**The volume per atom of crystals of space group C2/m and the search for a match**

Can one of 9 crystals of space group C2/m reach a volume per atom of 24.50 Å³? A match within 0.60 Å³ counts. We test candidates one after another with SevenNet-l3i5, run in SevenNet. We already know the mean atomic mass of all candidates. Here it is.

\begin{tabular}{lr}
\hline
candidate & mean atomic mass (u) \\
\hline
YScO3 & 36.4 \\
Cd4PbSe5 & 105.2 \\
BaAu2PbO4 & 100.3 \\
Sc5Al2N7 & 26.9 \\
La2ScAlO6 & 44.6 \\
MgGeO3 & 29.0 \\
Pb5Se3S2 & 133.7 \\
CrWSi4 & 58.0 \\
Y6ScGaN8 & 47.5 \\
\hline
\end{tabular}

Among crystals of space group C2/m, a higher mean atomic mass mostly goes with a larger volume per atom, according to earlier results. The search uses this to pick the next candidate. We start with Y6ScGaN8. The result is 13.81 Å³. Too low. Cd4PbSe5 has a higher mean atomic mass, namely 105.2 u, so it comes next. It gives 24.87 Å³. That is close enough to 24.50 Å³. The search among the crystals ends here.